The task is to identify which of 8 cadmium-doped crystals has a change in volume per atom of -0.837 %, within 0.100 %. The change in volume per atom is calculated for one candidate at a time with PBEsol in Quantum ESPRESSO.

The following table summarises the distance to the site's neighbours of the candidates, taken from earlier calculations.

```
candidate,crystal structure,defect,mean distance to neighbours (Å)
ScAlGa2N4,P-42m,"Cd-doped, cell of 32 atoms",2.20
ScInO3,P6_3/mmc,"Cd-doped, cell of 30 atoms",2.30
SnSe,rock salt,"Cd-doped, cell of 32 atoms",2.89
GaIn2P3,P3m1,"Cd-doped, +0.5% biaxial strain in the (0001) plane, cell of 24 atoms",2.52
Sc2AlInN4,Pmm2,"Cd-doped, cell of 32 atoms",2.37
LaMgNi4,F-43m,"Cd-doped, cell of 24 atoms",2.96
TaCu3S4,P-43m,"Cd-doped, cell of 32 atoms",2.57
Y4As2S3,P-6m2,"Cd-doped, cell of 27 atoms",2.68
```

For cadmium-doped crystals, earlier results indicate that the change in volume per atom is mostly smaller where the distance to the site's neighbours is larger. This trend is used to select the next candidate.

A first calculation, for Cd-doped ScAlGa2N4, gives 2.490 %. To lower the result, the next crystal has a larger distance to the site's neighbours: Cd-doped SnSe, at 2.89 Å. Its calculation gives -0.773 %. This crystal meets the target of -0.837 % within the tolerance and is the one sought.